Question: which of the 11 crystals that contain manganese has a density of states near the Fermi level of 1.03 states/eV per atom, within 0.03 states/eV per atom? I calculate the density of states near the Fermi level with r2SCAN in VASP, one candidate at a time.

The volume per atom of every candidate is known from earlier calculations. I list them here.

```
candidate	volume per atom (Å³)
MnNiRhGe (F-43m)	13.067
Mn2P (I4/mcm)	10.575
MnNiRhSi (F-43m)	12.439
MnFe3 (P-6m2)	9.977
MnPdSb (half-Heusler)	19.946
MnFeBi (P-62m)	18.655
SrMnAuAs2 (I-4m2)	22.055
MnFeAs (P-62m)	13.104
MnFeSb (P-62m)	16.364
MnFeNiPt (P4mm)	13.401
Sr2MnMoO6 (Fm-3m)	12.569
```

I go by a trend from earlier results for crystals that contain manganese: the ones with a larger volume per atom mostly have a lower density of states near the Fermi level. For MnFeSb, the first candidate, the density of states near the Fermi level is 0.69 states/eV per atom. The result is too low. Next is Sr2MnMoO6, with a volume per atom of 12.569 Å³, which is smaller. It gives 0.31 states/eV per atom. Against the rule of thumb, Sr2MnMoO6 takes me further from the target. The volume per atom alone does not decide it, and I go on. Since the value is too low, I pick MnFe3, whose volume per atom is smaller at 9.977 Å³. Result: 1.17 states/eV per atom. Linear estimate: a volume per atom of about 10.399 Å³. Among the remaining crystals Mn2P comes closest at 10.575 Å³. It gives 1.05 states/eV per atom. This is the crystal I was looking for, and the search ends after four runs.